Using SevenNet with SevenNet-l3i5, we search for the biaxial strain in the (001) plane at which SnPb3Te3S (P4/mmm) has a mean nearest-neighbour distance of 3.1084 Å, to within 0.0005 Å. Runs can be done at -0.5, 0, +0.5 and +1 %, but not at any setting in between or beyond.

A first calculation at -0.5 % yields 3.1005 Å.

The current result is too low. Given that stretching a crystal usually moves its atoms apart, the setting 0 % is the sensible next step, and it yields 3.1055 Å.

A linear estimate from the last two runs points to about +0.29 %. We use +0.5 %, the nearest setting we can run, and obtain 3.1084 Å.

That meets the target of 3.1084 Å. The search is complete after three runs.